At what biaxial strain in the (111) plane does the density of FeNi3 (Cu3Au type) come to 8.71 g/cm³, within 0.03 g/cm³? This is answered by calculations with PBEsol, carried out in the unnamed code. The data set contains runs for 0, +1.5, +3 and +4.5 %, and for no other settings.

The search starts at +1.5 %, where the result is 8.89 g/cm³. The value so far is too high. Since stretching a crystal usually lowers its density, the next run uses +3 %, which gives 8.71 g/cm³. Since this falls within the tolerance, the search is complete.